Searching crystals that contain cadmium for a target band gap

Using SIESTA with vdW-DF-C09, we calculate the band gap of 9 crystals that contain cadmium one at a time, until one reaches 1.711 eV within 0.070 eV.

Each candidate's mean atomic mass is known beforehand and given below.

```
candidate     structure  mean atomic mass (u)
CdF2           fluorite                    50
CdAg2S2           P-3m1                    78
CdPbTeSe          P-6m2                   132
CsKCdSe2          P-4m2                    88
Cd3Sn5O8           Fmm2                    66
MgZnCd2S4            Cm                    55
Cd2Si      antifluorite                    84
Cd3TeSe2          I-4m2                   104
CdGeP2            I-42d                    62
```

The choice is guided by earlier results for crystals that contain cadmium: where the mean atomic mass is higher, the band gap is mostly smaller. A first run on CdAg2S2 yields 0.000 eV. With the result too low, we turn to CdF2, which has a lower mean atomic mass (50 u). Result: 2.895 eV. The linear estimate from the last two results is a mean atomic mass of about 61 u. CdGeP2, with 62 u, is nearest among those left and gives 0.692 eV. A linear estimate based on the last two results gives a mean atomic mass of about 56 u. Of the remaining crystals, MgZnCd2S4 is closest at 55 u, and its result is 1.719 eV. That matches the target of 1.711 eV, and the search among crystals stops here.